# Band gap of RbCl (CsCl type) as a function of biaxial strain in the (111) plane

The task is to find the biaxial strain in the (111) plane at which the band gap of RbCl (CsCl type) reaches 5.98 eV, within 0.01 eV. HSE06 calculations in Quantum ESPRESSO 7.5 provide the answer. We relax all structures with PBE before these calculations. We can run calculations only at 0, +1, +2 and +3 %.

The search begins at 0 %, which gives 6.07 eV.

The search opens at the extreme end of the range, and the result there is too high. That leaves settings on one side only. We run +1 % next and obtain 6.03 eV.

The straight line through the two latest runs hits the target at about +2.2 %. We take +2 %, the nearest setting, and obtain 5.98 eV.

That meets the target of 5.98 eV within the tolerance, and the search stops.